Using LDA in SIESTA, I calculate the ionisation energy of 9 films that contain silicon one at a time until one gives 4.50 eV within 0.10 eV. I used structures that had been relaxed beforehand with PBEsol.

I list below the band gap of each candidate, as known from earlier calculations.

| candidate | crystal structure | film | band gap (eV) |
|---|---|---|---|
| Si3GeC2(100) | Imm2 | 9.4 Å | 0.525 |
| SiO2(001) | P4_12_12 | 5.3 Å | 3.397 |
| SiGe3(010) | Imm2 | 6.5 Å, H-capped | 0.819 |
| SiGeO4(110) | C222_1 | 10.0 Å | 3.682 |
| Al4SiO8(001) | C2/m | 14.8 Å | 2.504 |
| Si3Ge(11-20) | P3m1 | 7.7 Å, H-capped | 1.621 |
| Si5Sn(010) | Imm2 | 5.9 Å, H-capped | 1.068 |
| SiGe(11-20) | wurtzite | 5.9 Å, H-capped | 2.143 |
| Si5Ge(100) | I-4m2 | 5.8 Å, H-capped | 1.408 |

In earlier results for films that contain silicon, the ionisation energy mostly rises with the band gap, so a larger band gap points to a higher ionisation energy. I picked candidates on that basis.

Al4SiO8(001) comes first, and its ionisation energy is 6.94 eV. Too high, so next comes SiGe3(010) with a smaller band gap of 0.819 eV, giving 4.57 eV. With this result, the search is complete. This is the crystal I was after.